We look for a crystal among 8 crystals that contain indium whose minimum direct gap is 1.03 eV, to within 0.09 eV. Each candidate is calculated in turn with r2SCAN, using GPAW 26.7.0. Before these calculations, all structures were relaxed with PBEsol.

To guide the choice, the table below gives the known mean atomic mass of every candidate.

| candidate | mean atomic mass (u) |
|---|---|
| GaInN2 (P3m1) | 53.1 |
| Al3InSbAs3 (Cm) | 67.8 |
| GaIn2N3 (P-3m1) | 56.9 |
| AlIn2As2P (P3m1) | 72.9 |
| MgGaInTe4 (I-4) | 102.7 |
| ScAl2InO6 (P-3m1) | 31.0 |
| ScAlIn2O6 (R3) | 39.8 |
| InAlN2 (R-3m) | 42.5 |

Among crystals that contain indium, a higher mean atomic mass has mostly gone together with a smaller minimum direct gap in earlier results. The search uses this as a guide.

The search begins with InAlN2. Its calculated minimum direct gap is 2.92 eV. To bring the value down, we go to a higher mean atomic mass. The candidate AlIn2As2P, at 72.9 u, gives 1.02 eV. Since this is within the tolerance of the target, no further crystals need to be examined.